A search through crystals of three elements for a given density

Which of 11 crystals of three elements has a density of 2.442 g/cm³, within 0.200 g/cm³? We calculate the density for one candidate at a time. Each run uses r2SCAN+D3(BJ) in VASP 6.6.1. The mean atomic mass is already known for each candidate. The table lists it.

\begin{tabular}{lrr}
\hline
candidate & structure & mean atomic mass (u) \\
\hline
MgSiP2 & I-42d & 28.6 \\
Hg4Se3S & Cm & 133.9 \\
Zr3NbSe8 & Pmm2 & 83.2 \\
Bi2TeI & R-3m & 168.1 \\
Sn3Se5S & Cm & 87.0 \\
Ti4SeS7 & P3m1 & 41.2 \\
HgPbSe2 & P3m1 & 141.4 \\
P2Te2Se & R-3m & 79.2 \\
Sn5Se7S3 & P3m1 & 82.8 \\
Pt2Se3S & P-3m1 & 109.9 \\
Hf2NbTe6 & P-31m & 135.1 \\
\hline
\end{tabular}

Earlier data on crystals of three elements help here. In these, the density is mostly higher where the mean atomic mass is higher. This tells us which candidate to try.

We start with P2Te2Se. The result is 5.448 g/cm³. We are above the target. Next is MgSiP2, with a lower mean atomic mass of 28.6 u. Its result is 2.319 g/cm³. The tolerance is met. We have found the crystal we were looking for.